For TaSe2 (CdI2 type), I want the biaxial strain in the (0001) plane that puts the minimum optical phonon frequency at 153.83 cm⁻¹, within 0.50 cm⁻¹. The runs use r2SCAN+rVV10 in VASP. I could only run the calculations at -3, -2, -1 and 0 %.

I start at 0 %, which gives 149.64 cm⁻¹.
The first run uses the setting at one end of the range and gives a value that is too low. Only settings on one side remain, so -2 % comes next. It gives 153.58 cm⁻¹.
The run at -2 % gives 153.58 cm⁻¹ and meets the target of 153.83 cm⁻¹, after two runs in all.